### Search over pressure for the density of LiTaO3 (R-3c)

The question is which pressure brings the density of LiTaO3 (R-3c) to 7.90 g/cm³, within 0.03 g/cm³. It is answered with PBEsol in Quantum ESPRESSO. Values are available at 0, 4, 8, 12 and 16 GPa. Other settings have no entries.

First run: at 4 GPa, 7.57 g/cm³.

The last value was too low. It is known that pressure raises the density. The next run therefore uses 12 GPa, and the result is 7.88 g/cm³.

The result is within the tolerance, so no further run is needed.